The aim was to find the share of As replaced by Sb for which the Debye temperature of Al5As4P (Imm2) equals 376 K within 4 K. All runs used PET-OMat-S in UPET 0.3.1. Calculations are available only at the following settings: 25, 50, 75 and 100 %.

We began at 100 %, which yields 307 K.
A value below the target at the limiting setting restricted the search to the settings on the opposite side. Accordingly, 75 % was chosen for the second run, and it gave 328 K.
Drawing a straight line through the two most recent runs gives an estimate of about 18 %. The nearest setting available is 25 %, which yields 378 K.
With the target of 376 K reproduced within the tolerance, the search is complete.